The aim is to find the strain along [001] under uniaxial stress that gives Ta2Nb4CN2 (C2) a transverse strain of 0.36 %, within 0.04 %. This is worked out with a series of calculations using PET-OMat-S in UPET 0.3.1. Runs are possible at -1, -0.5, +0.5 and +1 %, and at no other settings.

We start at +0.5 % and get −0.18 %.

Physics gives a clear hint here, since a crystal that is stretched in one direction usually shrinks across it. As the value so far is too low, the next step is −0.5 %, which yields 0.18 %.

Drawing a straight line through the last two results puts the target near −1.00 %. We take −1 %, the closest setting on offer, and get 0.36 %.

This meets the target of 0.36 % within the tolerance, so no further runs are needed. In all, the search took three runs.